Target effective electron mass in crystals that contain yttrium

The question is which of 9 crystals that contain yttrium has an effective electron mass of 0.147 mₑ, within 0.010 mₑ. The effective electron mass is calculated with LAK in VASP, one candidate after the other. The crystal structures were relaxed with PBEsol before these calculations.

Earlier calculations give the band gap of every candidate. The values are listed below.

| candidate | structure | band gap (eV) |
|---|---|---|
| Y2GaN3 | P3m1 | 1.511 |
| YAl4InN6 | P3m1 | 2.286 |
| Y2ScAlN4 | C2/m | 0.915 |
| YGa5N6 | P2/m | 0.697 |
| YAlInN3 | Amm2 | 0.633 |
| Y2Sc2GaN5 | Cm | 1.337 |
| YGa2InO6 | P-3m1 | 2.774 |
| LaYAl2O6 | R32 | 5.383 |
| YAl2InN4 | R3m | 1.860 |

In earlier results for crystals that contain yttrium, the band gap and the effective electron mass mostly rise together. A larger band gap points to a larger effective electron mass. This guides the search.

We start with YAl2InN4. It gives 0.551 mₑ.

The result is above the target. Next is YGa5N6, whose band gap is smaller, at 0.697 eV. It gives 0.224 mₑ.

Too high. We pick a candidate with a smaller band gap, YAlInN3 (0.633 eV). The result is 0.144 mₑ.

This crystal meets the target of 0.147 mₑ. The search ends here.